We look for the pressure that brings the lattice parameter a of Ni2PtSi3Ge3 (Amm2) to 3.739 Å, within 0.010 Å, using PBEsol calculations in VASP 6.6.1. Only the settings 0, 4, 8, 12 and 16 GPa are available for calculation.

The first run, at 0 GPa, gives 3.867 Å. The value so far is too high. Since pressure usually shortens the lattice parameters, the next run moves to 4 GPa, which gives 3.770 Å. The change moved the result toward the target but not all the way. A run at 8 GPa gives 3.712 Å. The search ends without a match. Settings 4 GPa and 8 GPa sit next to each other and their results enclose the target of 3.739 Å, but each falls outside the tolerance. The best available is 8 GPa, giving 3.712 Å. Interpolating linearly between the two puts the target at roughly 6.1 GPa.